The aim is a crystal among 11 crystals that contain sulfur whose minimum direct gap is 2.8 eV, within 0.1 eV. The minimum direct gap is obtained with HSE06@PBE in GPAW for one candidate after another. The crystal structures were relaxed beforehand with PBE. The candidates and their known mean atomic masses are:

| candidate | mean atomic mass (u) |
|---|---|
| Y2Se2S (P-6m2) | 74 |
| RbNaAu6S4 (Cm) | 118 |
| Li4InAg3S4 (P-43m) | 50 |
| ZnBeCdS3 (P3m1) | 47 |
| Mg2TeS (R3m) | 52 |
| NaLiS (half-Heusler) | 21 |
| Na5LiS6 (Amm2) | 26 |
| RbNa2S3 (Amm2) | 38 |
| Lu2Se2S (P-6m2) | 108 |
| MgZn3S4 (P3m1) | 44 |
| SnPb2SeS2 (P3m1) | 113 |

For crystals that contain sulfur, earlier results link the mean atomic mass to the minimum direct gap: where the mean atomic mass is higher, the minimum direct gap is mostly smaller. The choice of candidates follows this. A first calculation for Y2Se2S yields 2.6 eV. This is too low, so a crystal with a lower mean atomic mass is next: Mg2TeS, at 52 u. It gives 2.2 eV. With Mg2TeS, the result moves the wrong way despite the rule of thumb, so the mean atomic mass does not explain everything. The search proceeds. Since the value is below the target, Na5LiS6 is chosen for its lower mean atomic mass of 26 u. Its result is 2.7 eV. The crystal matches the target of 2.8 eV. The search ends after three runs.